**Screening crystals of 5 elements for a crystal with a given formation energy**

Among 13 crystals of 5 elements, we look for one with a formation energy of -1.562 eV/atom, to within 0.090 eV/atom. Calculations use PBEsol in VASP 6.6.1, one candidate per run.

Here are the candidates with their known mean atomic masses:

| candidate | mean atomic mass (u) |
|---|---|
| RbLaTiNbO6 (F-43m) | 46.11 |
| HfSi2Ge4SnO16 (C2/m) | 37.49 |
| ZrSiGePbO8 (I-4) | 43.93 |
| Sr3Ca3ZnAu2Hg (Amm2) | 104.30 |
| La4Al12CuAgAu2 (I4mm) | 72.24 |
| RbKLa2Mg4O8 (I4/mmm) | 39.22 |
| CrAgMoBiO8 (I-4) | 49.40 |
| YSc2AlGa4N8 (I-4m2) | 37.30 |
| CaMg2CdI2N2 (Cmm2) | 60.36 |
| Cu4Hg2GeSnS8 (Amm2) | 68.95 |
| Sc2TaNbFe2Ru2 (Pma2) | 84.70 |
| SrHfZn3CdSb4 (Pm) | 106.17 |
| AlGa2In2AsP4 (Cm) | 59.49 |

We choose candidates with one rule in mind: in earlier results for crystals of 5 elements, those with a higher mean atomic mass mostly had a higher formation energy.

First up is SrHfZn3CdSb4, which gives -0.210 eV/atom. The value is above the target. A lower mean atomic mass is therefore sought, and La4Al12CuAgAu2 (72.24 u) is calculated next, giving -0.568 eV/atom. The last value is too high. A lower mean atomic mass points to CrAgMoBiO8, at 49.40 u, which gives -1.600 eV/atom. The value is within the tolerance, so the search ends with this crystal after three runs.